The volume per atom of ZnS (P6_3mc) is to be brought to 19.0 Å³, within 0.1 Å³, by choosing the pressure. The calculations use the unnamed code with r2SCAN+D4. Calculations can be done at 0, 1.5, 3 and 4.5 GPa and at no other setting.

The first value, obtained at 0 GPa, is 19.4 Å³. It is known that pressure lowers the volume per atom. With the current value too high, the search continues at 3 GPa, which yields 18.7 Å³.

A linear estimate from the last two runs puts the target at about 1.7 GPa. The nearest available setting, 1.5 GPa, gives 19.0 Å³. With this value the target of 19.0 Å³ is met, and no further run is needed.